Target: Young's modulus of 229 GPa (tolerance 10 GPa). Candidates: 14 crystals of space group Amm2. Method: PET-OMat-S, UPET, one candidate per run. Earlier calculations give the following volume per atom for each candidate.

| candidate | volume per atom (Å³) |
|---|---|
| Ga3InSb4 | 31.66 |
| In4SbAs3 | 31.37 |
| Ag2HgSnSe2S2 | 27.15 |
| LaNbCoAu | 21.24 |
| TaWSi3Ge | 14.61 |
| Ta5Nb3N8 | 10.81 |
| RuWO5 | 13.38 |
| ZrHfTiCN2 | 11.49 |
| Hf3WO8 | 11.01 |
| AlGa7Pt4 | 18.04 |
| MnFeNi9Pt | 11.49 |
| TiTaNb2Rh4 | 15.81 |
| Si5Ge3 | 21.53 |
| TaNb2WMo | 17.25 |

Earlier results for crystals of space group Amm2 show that those with a larger volume per atom mostly have a lower Young's modulus. This guides the choice of candidates. Ta5Nb3N8 is calculated first. Result: 456 GPa. Since the value is above the target, Si5Ge3 is chosen for its larger volume per atom (21.53 Å³). Result: 131 GPa. Fitting a straight line to the last two points gives a volume per atom of about 18.30 Å³. AlGa7Pt4, at 18.04 Å³, is the nearest match left. It yields 61 GPa. For AlGa7Pt4, the deviation from the target increased despite the trend in volume per atom. The rule of thumb does not hold in every case. Since the value is below the target, Hf3WO8 is chosen for its smaller volume per atom (11.01 Å³). Result: 256 GPa. Above target. A candidate with a larger volume per atom is taken: RuWO5, volume per atom = 13.38 Å³, giving 225 GPa. The result matches 229 GPa, so this crystal is the one sought. The search ends after five runs.